At which biaxial strain in the (0001) plane does the mean nearest-neighbour distance of TmAgGe (P-62m) reach 2.747 Å, within 0.004 Å? We answer this with LDA calculations in VASP 6.6.1. We pick the answer from -4.5, -3, -1.5 and 0 %, because those are the only settings we can run.

Starting at −1.5 %, we obtain 2.720 Å. With the value too low, we turn to 0 %, because stretching a crystal usually moves its atoms apart. This run gives 2.747 Å. With this result inside the tolerance, the search is complete.